Which of these 12 crystals of space group Cmmm that contain tantalum has a Young's modulus of 50.01 GPa, within 10.00 GPa? The Young's modulus is calculated with PET-OMAD-S in UPET 0.3.1, one candidate at a time. The formation energy of every candidate is already known from earlier calculations:

| candidate | formation energy (eV/atom) |
|---|---|
| ZrTa | 0.131 |
| Ta5Nb | 0.001 |
| TaMo3C4 | −0.106 |
| Hf4TiTaNb2Si8 | −0.469 |
| TaNbMo2 | −0.076 |
| TaNbAl6 | −0.366 |
| TaV3C4 | −0.540 |
| Ta5Mo | −0.064 |
| Ta3Nb | 0.002 |
| Ti2TaMo3 | −0.089 |
| TaMo | −0.091 |
| TaWGe4 | −0.132 |

For crystals of space group Cmmm that contain tantalum, earlier results point to a rule: a higher formation energy usually means a lower Young's modulus. That guides the choice of candidates.

1. We start with TaNbMo2, which gives 164.46 GPa.
2. The result is above the target, so the next candidate should have a higher formation energy. ZrTa, with 0.131 eV/atom, comes out at 51.01 GPa.

That fits, so the search stops with this crystal.